This entry records a search over share of Si replaced by Ge for Si3N4 (Fd-3m). The target is a volume per atom of 9.918 Å³, within 0.090 Å³, and each run is a MACE-MPA-0 calculation in MACE. The available runs cover 0, 33.3, 66.7, 83.3 and 100 % and nothing in between.

Starting at 66.7 %, I obtain 9.534 Å³. That is too low, and one run does not tell me which way to go, so I try 83.3 % next. It gives 9.894 Å³. This result meets the target within the tolerance, and two runs were enough.